### Which of the films that contain oxygen has the wanted electron affinity

Among 14 films that contain oxygen, we search for an electron affinity of 2.38 eV, with a tolerance of 0.20 eV. The electron affinity is calculated for one candidate after another, with PBE in CP2K 2026.2. Below is the band gap of each candidate. These numbers are from earlier calculations.

<table>
<tr><th>candidate</th><th>crystal structure</th><th>film</th><th>band gap (eV)</th></tr>
<tr><td>MgCd2O3(11-20)</td><td>P3m1</td><td>8.7 Å</td><td>0.9</td></tr>
<tr><td>SiGeN2O(100)</td><td>P2_1</td><td>19.3 Å</td><td>2.9</td></tr>
<tr><td>ZrHfO4(001)</td><td>P2_1</td><td>15.8 Å</td><td>3.0</td></tr>
<tr><td>HfSnO4(100)</td><td>Cmmm</td><td>13.4 Å</td><td>1.2</td></tr>
<tr><td>LaScO3(001)</td><td>Pnma</td><td>11.4 Å</td><td>3.6</td></tr>
<tr><td>Al2O3(0001)</td><td>R-3c</td><td>6.5 Å</td><td>5.1</td></tr>
<tr><td>YTaO4(100)</td><td>I-4m2</td><td>4.0 Å</td><td>4.4</td></tr>
<tr><td>In2O3(10-11)</td><td>R-3c</td><td>6.9 Å</td><td>1.6</td></tr>
<tr><td>LaCuO2(11-20)</td><td>R-3m</td><td>7.7 Å</td><td>2.2</td></tr>
<tr><td>TiO2(110)</td><td>I4_1/amd</td><td>5.4 Å</td><td>2.8</td></tr>
<tr><td>Hf3Se2O4(101)</td><td>–</td><td>9 Å, Se at the surface</td><td>1.5</td></tr>
<tr><td>Li3Zn2SbO6(010)</td><td>C2/m</td><td>9.2 Å</td><td>2.3</td></tr>
<tr><td>VInO4(010)</td><td>P2/c</td><td>5.7 Å</td><td>1.9</td></tr>
<tr><td>SiGeO4(010)</td><td>Cmmm</td><td>15.3 Å</td><td>1.9</td></tr>
</table>

I used a trend from earlier results for films that contain oxygen. In these, a larger band gap mostly comes with a smaller electron affinity. For In2O3(10-11), the first candidate, we get 6.20 eV. The result is above the target. The next candidate should have a larger band gap. We choose YTaO4(100), at 4.4 eV. It gives 2.59 eV. From the last two results, a straight line suggests a band gap near 4.6 eV. We take Al2O3(0001), whose band gap is 5.1 eV. The result is 1.87 eV. The search ends here without a match. From the results so far and the search rule, the wanted crystal should have a band gap between 4.4 eV and 5.1 eV. None of the untried candidates has a band gap in this range. The closest result was that of YTaO4(100), with 2.59 eV.